**Search over biaxial strain in the (001) plane for a given volume per atom of AlGa3AsP3 (Cm)**

Which biaxial strain in the (001) plane brings the volume per atom of AlGa3AsP3 (Cm) to 23.21 Å³, within 0.04 Å³? Calculations with GFN1-xTB, done in tblite 0.8.0, settle this. Only the settings 0, +1, +2 and +3 % can be computed.

The search starts at 0 %. The result is 22.40 Å³.

The value so far is too low. Since stretching a crystal usually gives it more volume, the next setting is +1 %. It gives 22.67 Å³.

The last two runs define a straight line. It meets the target near +3.0 %. The closest setting is +3 %, which gives 23.19 Å³.

This lies within the tolerance. The search is complete after three runs.